I used PBE in VASP 6.6.1 to find which of 10 crystals of three elements reaches a volume per atom of 10.91 Å³. The tolerance was 0.40 Å³, and each run covered one candidate.

Each candidate's mean atomic mass is already available. I list them below.

```
candidate,structure,mean atomic mass (u)
PrMn4In8,I4/mmm,98
NiPd6Rh21,P4mm,102
Pr8Ga3Co,P6_3mc,116
MnRuSn4,I422,105
HfMoN2,P4/nmm,76
Cr2HF,P-4m2,31
Tb5Fe19B6,P6/mmm,64
CoRu3Mo2,Cm,92
ZrAl2Ge,Pmm2,54
MnCdO2,R3m,50
```

Earlier results for crystals of three elements show that those with a higher mean atomic mass mostly have a larger volume per atom. I used that to choose among the candidates.

The search began with NiPd6Rh21. That gives 14.22 Å³. That is too high. So the next candidate has a lower mean atomic mass: CoRu3Mo2, at 92 u. It gives 13.92 Å³. The result is above the target. I moved to a crystal with a lower mean atomic mass, HfMoN2 with 76 u. It comes out at 10.91 Å³. That settles it, after three runs in total.